## Finding the strain along [0001] under uniaxial stress that gives AlCoCu2 (P-3m1) a target mean nearest-neighbour distance

The question is at which strain along [0001] under uniaxial stress the mean nearest-neighbour distance of AlCoCu2 (P-3m1) reaches 2.5500 Å, within 0.0020 Å. This is answered by calculations with PET-OMat-S in UPET. Apart from -0.75, 0, +0.75 and +1.5 %, no settings are accessible to the runs.

The initial run was done at 0 % and yields 2.5591 Å. The value so far is too high. Since stretching a crystal usually moves its atoms apart, the next run uses -0.75 %, which gives 2.5492 Å. This meets the target: at -0.75 %, 2.5492 Å is obtained, after two runs in total.